For Ti3AlC2 (P6_3/mmc), the biaxial strain in the (0001) plane is sought that yields a mean nearest-neighbour distance of 2.224 Å, with a tolerance of 0.001 Å. Answers are obtained from PBEsol calculations carried out with VASP 6.6.1. Runs could be performed exclusively at -1.5, -0.75, 0, +0.75 and +1.5 %, and no intermediate settings were considered.

A first calculation is made at 0 %, giving 2.216 Å. The current value is too low. As stretching a crystal usually moves its atoms apart, the appropriate next setting is +0.75 %, for which the calculation returned 2.223 Å. This value lies within the tolerance, and the search therefore ends after two runs.